The question is which pressure gives BP (wurtzite) a mean nearest-neighbour distance of 1.901 Å, to within 0.003 Å. I answered it with PBEsol calculations in Quantum ESPRESSO. Runs are only available at 0, 4, 8 and 16 GPa.

The first run, at 0 GPa, gives 1.952 Å. The value is too high, and since pressure usually brings the atoms closer together, the next run uses 8 GPa. It gives 1.924 Å.

The last two runs, joined by a straight line, put the target near 14.6 GPa. The closest available, 16 GPa, gives 1.901 Å. That meets the target of 1.901 Å within the tolerance, so no further runs are needed.